Biaxial strain in the (11-20) plane as a control on the mean nearest-neighbour distance of CdSnO3 (R32)

Using CHGNet 0.3.0 in the chgnet package, we look for the biaxial strain in the (11-20) plane that brings the mean nearest-neighbour distance of CdSnO3 (R32) to 2.1385 Å, allowing a tolerance of 0.0002 Å. No settings other than -1.6, -0.8, 0, +0.8 and +1.6 % were considered in the runs.

The first run, at 0 %, gives 2.1367 Å. The current value is too low, and the physics offers a clear guide here: stretching a crystal usually moves its atoms apart. Following this, the search turns to +0.8 %, where the value is 2.1379 Å.

That moved toward the target without reaching it. Continuing in the same direction to +1.6 % gives 2.1384 Å. With the result now inside the tolerance, the search ends. It required three runs in all.